Goal: a Fermi velocity of 8.07 ×10⁵ m/s, within 0.20 ×10⁵ m/s, among 9 crystals that contain copper. Method: revPBE in FLEUR MaX-R8.1, applied to one candidate after another. Before these calculations, all structures had been relaxed with PBEsol.

The table gives the known mean atomic mass of each candidate:

\begin{tabular}{lrr}
\hline
candidate & structure & mean atomic mass (u) \\
\hline
MgCuO2 & P-6m2 & 30.0 \\
AlCu2Pt & I-4m2 & 87.3 \\
LuInCu2 & Heusler & 104.2 \\
CuO & P4\_2/mmc & 39.8 \\
NiCu2Ag & I4/mmm & 73.4 \\
Cu2AgPt & I-4m2 & 107.5 \\
Cu2IN & C2 & 67.0 \\
Cu3Pd & Cu3Au type & 74.3 \\
CuAgPt & P3m1 & 122.2 \\
\hline
\end{tabular}

Earlier results for crystals that contain copper show a trend. Those with a higher mean atomic mass mostly have a higher Fermi velocity. We use this to guide the choice.

The first candidate is CuAgPt. Its Fermi velocity comes out as 8.51 ×10⁵ m/s. The last result is too high. So the next candidate has a lower mean atomic mass: Cu2AgPt, at 107.5 u. It gives 7.93 ×10⁵ m/s. With 7.93 ×10⁵ m/s, Cu2AgPt reaches the target of 8.07 ×10⁵ m/s. The search ends after two runs.